Which of 12 crystals of space group R-3 that contain oxygen has a minimum direct gap of 2.951 eV, within 0.100 eV? Candidates are run in turn with LDA in Quantum ESPRESSO 7.5. The crystal structures were relaxed with r2SCAN beforehand.

Candidates and their known mean atomic masses:

| candidate | mean atomic mass (u) |
|---|---|
| TiZnO3 | 32 |
| In6WO12 | 56 |
| ZnGeO3 | 37 |
| KTaO3 | 54 |
| Ba2LaTaO6 | 69 |
| TaSn2BiO6 | 72 |
| TaPb2BiO6 | 90 |
| YSc2AlO6 | 30 |
| Ba2TaBiO6 | 76 |
| CdTiO3 | 42 |
| La2YAlO6 | 49 |
| LaScB2O6 | 30 |

The choice of candidates follows a trend seen earlier for crystals of space group R-3 that contain oxygen. Where the mean atomic mass is higher, the minimum direct gap is mostly smaller.

Starting with In6WO12, the calculated minimum direct gap is 2.086 eV. Below target. The next candidate, ZnGeO3, has a lower mean atomic mass of 37 u and returns 2.593 eV. Since the result is below target, YSc2AlO6 is chosen for its lower mean atomic mass of 30 u. It gives 4.417 eV. A straight line through the last two results puts the target at a mean atomic mass of about 36 u. Of the remaining candidates, TiZnO3 (32 u) is nearest. It gives 3.021 eV. This is the crystal that was looked for, and the search ends.